Screening films that contain zinc for a target work function

The question here is which of 14 films that contain zinc has a work function of 4.664 eV, to within 0.040 eV. I calculated the work function of the candidates one after another with PBE, using VASP 6.6.1.

The mean nearest-neighbour distance of every candidate is known from earlier calculations and is given in the following table.

```
candidate         crystal structure                     film  mean nearest-neighbour distance (Å)
ZnRuB4(110)                    Pmm2                    9.8 Å                                1.827
ZnNiSn2(10-10)                P-3m1                   14.7 Å                                2.577
ZnAl4Pd(100)                   I422                    6.2 Å                                2.553
Ca2ZnPt(010)                   Amm2                    8.4 Å                                2.735
Zn2GaNi3(110)                P4/mmm                    7.9 Å                                2.453
Zn3Ag2(10-10)                     –  12 Å, Ag at the surface                                2.656
LiZnSb(10-10)                P6_3mc                    3.9 Å                                2.598
ZnCu(110)                 CsCl type                    8.4 Å                                2.572
Zn3Be9S2O10(010)                  –   10 Å, S at the surface                                1.729
CaZn3Se4(010)                  Amm2                    5.1 Å                                2.447
Zn2Cu5Au3(110)                    –  10 Å, Zn at the surface                                2.643
ZnNi2Cu(110)                Heusler                    8.1 Å                                2.459
Mg3Zn2Cu3O8(100)                  –   8 Å, Cu at the surface                                2.078
ZnIr2B2(101)                 I4/mmm                    5.8 Å                                2.170
```

For films that contain zinc, previous results indicate that the work function is mostly smaller when the mean nearest-neighbour distance is larger. This guided my selection.

The search opened with Mg3Zn2Cu3O8(100), which yielded 5.208 eV.

The result lies above the target, which calls for a larger mean nearest-neighbour distance. I took CaZn3Se4(010), at 2.447 Å, and its calculation gave 5.150 eV.

That is too high. Moving to a larger mean nearest-neighbour distance, I calculated Ca2ZnPt(010), whose mean nearest-neighbour distance is 2.735 Å, and found 3.010 eV.

A linear estimate from the last two results places the target near a mean nearest-neighbour distance of 2.512 Å. The nearest remaining candidate is ZnAl4Pd(100), with 2.553 Å, which gave 4.391 eV.

With the result too low, I selected Zn2GaNi3(110), which has a smaller mean nearest-neighbour distance of 2.453 Å. It yielded 4.642 eV.

This crystal is therefore the one I was looking for.